### Finding a suitable effective electron mass among crystals that contain antimony

The task was to find which of 11 crystals that contain antimony had an effective electron mass of 0.393 mₑ, within 0.020 mₑ. The effective electron mass was calculated with PBEsol in GPAW for one candidate at a time.

The table below lists the band gap of each candidate, taken from earlier calculations.

| candidate | structure | band gap (eV) |
|---|---|---|
| CdPbSb4O12 | P-31m | 1.8 |
| NaSbS3 | R3c | 0.4 |
| NaMgSb | P4/nmm | 1.0 |
| Rb2CuSbCl6 | P-3m1 | 1.8 |
| GaAlSb2 | Pm | 0.4 |
| Al4Sb2AsP | P3m1 | 0.3 |
| Tl3SbS3 | R3m | 1.1 |
| AuSbP2O7 | C2 | 1.9 |
| Al4SbAs3 | I-42m | 1.0 |
| AgSbO2 | C2/m | 1.6 |
| CsRbAgSbCl6 | F-43m | 1.1 |

The choice was guided by earlier results for crystals that contain antimony, in which a larger band gap was mostly found together with a larger effective electron mass.

The first candidate was Al4Sb2AsP, with a calculated effective electron mass of 0.211 mₑ. Because the result was too low, the search turned to a larger band gap. NaSbS3, with a band gap of 0.4 eV, gave 0.405 mₑ. The result was within the tolerance, so this crystal was the one looked for.